Selecting from crystals that contain iridium by density

We search 12 crystals that contain iridium for one with a density of 11.4 g/cm³ to within 0.3 g/cm³, running LDA calculations in SIESTA one candidate at a time.

We already have the mean atomic mass for all candidates, as listed below.

```json
[
  {"candidate": "Ta2IrW (Heusler)", "mean atomic mass (u)": 184},
  {"candidate": "NiIrSi4 (R-3m)", "mean atomic mass (u)": 61},
  {"candidate": "ZrZnIr2 (Heusler)", "mean atomic mass (u)": 135},
  {"candidate": "NbIr3 (Cu3Au type)", "mean atomic mass (u)": 167},
  {"candidate": "TiAlIr2 (P4/mmm)", "mean atomic mass (u)": 115},
  {"candidate": "NiPdIr2SiGe3 (Pm)", "mean atomic mass (u)": 99},
  {"candidate": "ZrIrSb (half-Heusler)", "mean atomic mass (u)": 135},
  {"candidate": "PtIr3Si3Ge (Pm)", "mean atomic mass (u)": 116},
  {"candidate": "CoIr3Si4 (Pm)", "mean atomic mass (u)": 93},
  {"candidate": "LiIr2Sn (Heusler)", "mean atomic mass (u)": 128},
  {"candidate": "Nb3Ir (Pm-3n)", "mean atomic mass (u)": 118},
  {"candidate": "Pt2Ir2SiGe3 (Pm)", "mean atomic mass (u)": 128}
]
```

In earlier results for crystals that contain iridium, mean atomic mass and density mostly rise together: a higher mean atomic mass tends to mean a higher density.

Our first calculation is for Pt2Ir2SiGe3, and it gives a density of 13.9 g/cm³. With the result above the target, the next choice is NiPdIr2SiGe3, which has a lower mean atomic mass of 99 u. Its result is 11.4 g/cm³. That matches the target of 11.4 g/cm³, so this is the crystal we were looking for, found after two runs.